The question is which of 11 sheets that contain selenium has an electron affinity of 4.066 eV, within 0.050 eV. The electron affinity is calculated with PBEsol in Quantum ESPRESSO, one candidate at a time. The following table gives, for each candidate, the band gap obtained in earlier calculations.

| candidate | band gap (eV) |
|---|---|
| Zr4Se3S5 | 0.620 |
| HgBiSe2S | 0.687 |
| PdPtSe2S2 | 1.230 |
| MgAl2Se4 | 1.259 |
| In2Se3 | 0.425 |
| Bi4Sb2Se9 | 0.540 |
| BiSb3Te4Se2 | 0.652 |
| Bi2Te2Se | 0.825 |
| AlIn2Se3 | 1.927 |
| IrMoSe4 | 0.206 |
| HfPtSe4 | 0.601 |

Earlier results for sheets that contain selenium show that those with a larger band gap mostly have a smaller electron affinity. The choice of candidate follows this rule. The calculation for IrMoSe4, taken first, yields 4.399 eV. Too high. Moving to a larger band gap, the next candidate is In2Se3 (0.425 eV), which gives 5.756 eV. The rule of thumb fails for In2Se3, whose result moved away from the target, so more than the band gap is at work. The search goes on. Since the result lies above the target, the next candidate should have a larger band gap. The choice is AlIn2Se3 (1.927 eV), giving 4.035 eV. The crystal sought is thus found, its value meeting the target of 4.066 eV within the tolerance.